Locating the biaxial strain in the (0001) plane at which AlIn2Sb2As (P3m1) attains a prescribed volume per atom

Calculations with PBE in the unnamed plane-wave code are used to determine the biaxial strain in the (0001) plane at which AlIn2Sb2As (P3m1) attains a volume per atom of 31.231 Å³, to within 0.070 Å³. It should be kept in mind that the available settings are restricted to -1.6, -0.8, 0, +0.8 and +1.6 %, and no calculation can be performed between or beyond them.

The search opens with a run at 0 %, which gives 31.946 Å³. It is known that stretching a crystal usually gives it more volume. With the current value too high, this fixes the side on which the search must continue, and the run with -1.6 % returned 31.215 Å³. With this value inside the tolerance, the search comes to an end.